This search looks for a crystal with a minimum direct gap of 4.925 eV, within 0.100 eV, among 8 crystals of two elements. Each candidate is calculated separately with PBEsol as implemented in PySCF. Geometries were taken from a prior relaxation with PBE.

The table below gives the known mean atomic mass of every candidate.

```
candidate  structure  mean atomic mass (u)
ScN         P6_3/mmc                  29.5
SiO2        P4_2/mnm                  20.0
GeO2        P4_2/mnm                  34.9
CdTe        wurtzite                 120.0
SnO2        P4_2/mnm                  50.2
SiGe3           R-3m                  61.5
SnO2          P6_222                  50.2
CdF2        fluorite                  50.1
```

Among crystals of two elements, a higher mean atomic mass has in earlier results mostly gone with a smaller minimum direct gap, and the choice is made accordingly.

The first calculation, for SiGe3, gives 0.279 eV. This is below the target, so a crystal with a lower mean atomic mass is taken next: SiO2, with a mean atomic mass of 20.0 u. It gives 4.883 eV. The value is within the tolerance of the target, so this is the crystal that was looked for, and two runs were needed.